We have 10 crystals that contain gallium and want one with a minimum direct gap of 2.290 eV, give or take 0.060 eV. Each candidate gets its own PBE calculation in PySCF 2.15.1. The structures come from an earlier relaxation with PBEsol. Below, each candidate appears with its known mean atomic mass.

| candidate | mean atomic mass (u) |
|---|---|
| Ga2CuAgSe4 (I-4) | 78.3 |
| Ga3AlN4 (P3m1) | 36.5 |
| GaInP2 (P-4m2) | 61.6 |
| AlGa5P6 (P3m1) | 46.8 |
| Ga3AlN4 (Pm) | 36.5 |
| NbGaO4 (P-4m2) | 37.8 |
| GaN (wurtzite) | 41.9 |
| GaN (zinc blende) | 41.9 |
| Y2GaN3 (P3m1) | 48.3 |
| Ga2InBN4 (P3m1) | 40.1 |

In earlier results for crystals that contain gallium, candidates whose mean atomic mass is higher mostly have a minimum direct gap that is smaller. This guides which one the search tries.

GaN (zinc blende) goes first, with a minimum direct gap of 1.737 eV. Too low. We turn to Ga3AlN4 (P3m1), whose mean atomic mass is lower at 36.5 u, and obtain 2.349 eV. This crystal fits the target, and the search finishes after two runs.